Finding a crystal among crystals of space group R3m that contain arsenic that has the wanted band gap

The aim is to find, among 12 crystals of space group R3m that contain arsenic, one with a band gap of 0.24 eV, within 0.06 eV. We calculate the band gap for one candidate at a time with PBEsol+D3(BJ) in GPAW. Earlier calculations give the mean nearest-neighbour distance of each candidate, listed below.

| candidate | mean nearest-neighbour distance (Å) |
|---|---|
| AlTlAsP | 2.4208 |
| ZnAlAsSe | 2.4075 |
| GaInSbAs | 2.5273 |
| AlCdAsSe | 2.4580 |
| ZnSnAs2 | 2.4665 |
| B12AsP | 1.7603 |
| AlBAs2 | 2.1637 |
| AlHgAsSe | 2.4453 |
| Al2SbAs | 2.4938 |
| In2SbAs | 2.6508 |
| In2AsP | 2.5413 |
| GaAlAs2 | 2.4390 |

Since earlier results for crystals of space group R3m that contain arsenic show a larger mean nearest-neighbour distance mostly going with a smaller band gap, the search follows that pattern when choosing candidates. Starting with ZnAlAsSe, we get 1.45 eV. That is too high, so next comes a crystal with a larger mean nearest-neighbour distance: In2AsP, at 2.5413 Å. It gives 0.18 eV. This crystal is the one we were after, and the search ends.